Target: a band gap of 5.216 eV for BaClF (P4/nmm), with a tolerance of 0.010 eV. We vary the pressure and calculate each case with PBEsol in FLEUR. Only 0, 1.5, 3 and 6 GPa are possible settings for a run here.

Starting from 1.5 GPa, we obtain 5.163 eV. Too low, and with a single point the direction is unclear. A second run at 3 GPa gives 5.104 eV. From the last two runs, a straight line gives about 0.2 GPa. Closest available is 0 GPa, which gives 5.222 eV. That is within the tolerance, so the search stops here.